For FeCoNiPd (P2/m), the biaxial strain in the (001) plane is changed until the density comes to 9.77 g/cm³, within 0.01 g/cm³. Method: PBEsol. Program: VASP. Runs are available only at -0.5, 0, +0.5 and +1 %.

First run: 0 %, giving 9.83 g/cm³. Current value: too high. It is known that stretching a crystal usually lowers its density. That points to +0.5 %, which gives 9.77 g/cm³. This meets the target of 9.77 g/cm³. No further runs.